# What biaxial strain in the (0001) plane brings CsBiF6 (R-3) to the wanted volume per atom

The task is to find the biaxial strain in the (0001) plane at which CsBiF6 (R-3) has a volume per atom of 20.887 Å³, to within 0.030 Å³. The volume per atom is calculated with PET-OMat-S in UPET 0.3.1. Only the settings -1, -0.5, 0, +0.5 and +1 % are available for the runs, so the answer has to be one of these.

At 0 %, the first calculation gives 21.072 Å³. It is known that stretching a crystal usually gives it more volume. Since the value so far is too high, this points the search toward -1 %, and that setting gives 20.721 Å³. A straight line through the last two runs reaches the target at about -0.53 %. The nearest available setting is -0.5 %, which gives 20.899 Å³. This meets the target of 20.887 Å³ within the tolerance, and the search ends.

Every calculation mentioned above appears in the table below, listed in the order it was run.

```json
[
  {"strain (%)": 0, "volume per atom (Å³)": 21.072},
  {"strain (%)": -1, "volume per atom (Å³)": 20.721},
  {"strain (%)": -0.5, "volume per atom (Å³)": 20.899}
]
```